Using PBEsol in VASP, we look for the share of F replaced by Cl at which SrF2 (fluorite) has a lattice parameter a of 6.49 Å, give or take 0.06 Å. We can only run the calculation at 0, 25, 50, 87.5 and 100 %.

We start at 100 %, which gives 6.92 Å. A first run at the outermost setting gave a value that was too high. The only way to go from there is toward the other end, so we tried 50 % next and got 6.45 Å. This meets the target of 6.49 Å within the tolerance, so no further runs are needed.